Matching the lattice parameter a of WS2 (P6_3/mmc) to a target by changing the share of S replaced by Te

The aim is to find the share of S replaced by Te at which WS2 (P6_3/mmc) has a lattice parameter a of 3.51 Å, to within 0.02 Å. Calculations use rVV10 in VASP. Only the settings 0, 37.5, 62.5, 75 and 100 % can be used.

At 62.5 %, the first run gives 3.43 Å.

The value is too low, and the direction is not yet known. A run at 100 % gives 3.61 Å.

From a straight line through the last two points, the target lies at about 79 %. The run at 75 % gives 3.50 Å.

This lies within the tolerance. The search stops here, after three runs.